Share of Mg replaced by Ca as a control on the lattice parameter c of MgC2 (P4_2/mnm)

We ask at which share of Mg replaced by Ca the lattice parameter c of MgC2 (P4_2/mnm) reaches 5.158 Å, within 0.002 Å, and answer this with calculations using PBEsol in the unnamed code. Runs are available at 0, 25, 50, 75 and 100 % and at no other settings.

A first run at 75 % returns 5.162 Å. We need a second point to find the direction, as the result is too high. At 50 %, the calculation yields 5.157 Å. This is within the tolerance of the target value, so the search ends. The runs, interpolated, give exactly 5.158 Å at about 55.0 %.